Goal: find the biaxial strain in the (001) plane at which the in-plane stress of AlNi (CsCl type) is 1.06 GPa, give or take 0.20 GPa. The calculations are done with PBEsol in VASP. Runs can only be done at the following settings: -1.5, -0.75, +0.75 and +1.5 %.

The first run, at -1.5 %, gives -1.84 GPa.

The value so far is too low. Since more stretching needs more tensile stress, the next setting to try is -0.75 %, and it gives -0.83 GPa.

A straight line through the last two runs reaches the target at about +0.65 %. The nearest available setting is +0.75 %, which gives 0.98 GPa.

This falls inside the tolerance, so the search is finished.

Below is the complete run log for this search, in the order the runs were made.

\begin{tabular}{lr}
\hline
strain (\%) & in-plane stress (GPa) \\
\hline
-1.5 & -1.84 \\
-0.75 & -0.83 \\
0.75 & 0.98 \\
\hline
\end{tabular}